# Adjustment of pressure to reach a prescribed lattice parameter a for LuHfAlO5 (Amm2)

At which pressure does the lattice parameter a of LuHfAlO5 (Amm2) come to 10.4044 Å, within 0.0070 Å? This is answered by optB88-vdW calculations carried out in SIESTA. Calculations can be carried out only at 0, 2, 4 and 6 GPa.

A first run is made at 0 GPa, giving 10.5532 Å. It is known that pressure usually shortens the lattice parameters. With the current value too high, 2 GPa was therefore chosen next, and 10.5021 Å was obtained. A linear estimate from the last two runs puts the target near 5.8 GPa. At 6 GPa, the closest setting available, 10.4088 Å is obtained. With this, 10.4044 Å is matched within the tolerance after three runs, and the search is closed.